Our target is a density of 7.5 g/cm³, with a tolerance of 0.3 g/cm³. The candidates are 15 crystals that contain nitrogen. We compute their densities one by one with SevenNet-l3i5 in SevenNet.

Each candidate's mean atomic mass is given below. These values are known before the search begins.

```
candidate    structure  mean atomic mass (u)
ScAlGaN3          Imm2                    31
ZrTi2N            Cmmm                    50
Hf4VCN4            R3m                    83
ScAl3B2N6         P3m1                    19
WMoN2             Pmm2                    77
Zr4Nb2CN5           Pm                    53
NbVN2           P4/mmm                    43
GaN           wurtzite                    42
AlGa2BAs2N2         Pc                    44
Hf2TiN2O        I4/mmm                    75
Cu2NF            P-4m2                    40
InBN2             P3m1                    38
Ta5MoN6          P-31m                    90
AlGaIn2N4           Pm                    48
Ti3MoN2           Imm2                    45
```

We can use a trend found in earlier results for crystals that contain nitrogen. In these crystals, the density is mostly higher where the mean atomic mass is higher. That guides our choice.

First we take Cu2NF. Its density is 5.5 g/cm³.

We are below the target. We therefore move to a higher mean atomic mass. The candidate Zr4Nb2CN5 has 53 u and gives 7.3 g/cm³.

The result agrees with the target 7.5 g/cm³ within the tolerance. The search ends with this crystal after two runs.